Locating a desired value of effective hole mass among crystals that contain lead

Among 11 crystals that contain lead, a crystal with an effective hole mass of 0.80 mₑ, within 0.05 mₑ, was sought by calculating the effective hole mass of one candidate after another with PBEsol in Quantum ESPRESSO 7.5.

Earlier calculations give the minimum direct gap for each candidate, as shown below.

\begin{tabular}{lr}
\hline
candidate & minimum direct gap (eV) \\
\hline
CdPb2Se3 (P-3m1) & 0.4 \\
Mg2PbTe2Se (Cm) & 1.5 \\
SrZr2Nb2Pb2O12 (R-3m) & 2.2 \\
Ta2PbBi2O9 (I4/mmm) & 2.7 \\
HfTiPb2O6 (I4mm) & 2.6 \\
CaTi2PbO6 (Cmcm) & 1.2 \\
HgPbSeS (P3m1) & 0.7 \\
PbCl2 (Pnma) & 3.8 \\
GePbTeSe (R3m) & 0.4 \\
BaW2PbO8 (I-4) & 3.8 \\
BaTi2PbO6 (I4mm) & 2.0 \\
\hline
\end{tabular}

Earlier results for crystals that contain lead show that those with a larger minimum direct gap mostly have a larger effective hole mass, and this trend guided the choice. Starting with CaTi2PbO6, the calculation gives an effective hole mass of 0.50 mₑ. The result lies below the target, and the search moves to a larger minimum direct gap. For Mg2PbTe2Se (1.5 eV) the calculation yields 0.76 mₑ. This crystal is therefore the one that was sought, and the search ended there.